Question: at which thickness of a film with (001) faces does the surface energy of TiPtSi (Pnma) reach 2.21 J/m², within 0.01 J/m²? Calculations with PBE in VASP 6.6.1 answer it. We can run at 3.7, 7.4, 11.1 and 14.8 Å only.

A first run at 11.1 Å yields 2.25 J/m². That is too high, and one run does not show which way to go, so a second run follows at 3.7 Å: 2.04 J/m². Since the results at 3.7 Å and 11.1 Å bracket the target, 7.4 Å is tried next and gives 2.21 J/m². This meets the target of 2.21 J/m² within tolerance, and no further runs are needed.